We wanted to find the strain along [100] under uniaxial stress at which WMoN2 (Pmm2) had a density of 12.57 g/cm³, give or take 0.01 g/cm³. For that we ran r2SCAN in VASP 6.6.1. Only the settings -1.5, -0.75, 0, +0.75 and +1.5 % are admissible for the calculations.

We started at 0 % and got 12.53 g/cm³.

At this point the value was too low. We knew that stretching a crystal usually lowers its density, so we moved to -1.5 %, which gave 12.63 g/cm³.

The linear estimate from the last two runs put the target at about -0.60 %, so we went to -0.75 %, the nearest available setting. That gave 12.58 g/cm³.

That was within the tolerance, so we stopped there.

Here are all the runs we just went through, in the order we did them.

```
strain (%)	density (g/cm³)
0	12.53
-1.5	12.63
-0.75	12.58
```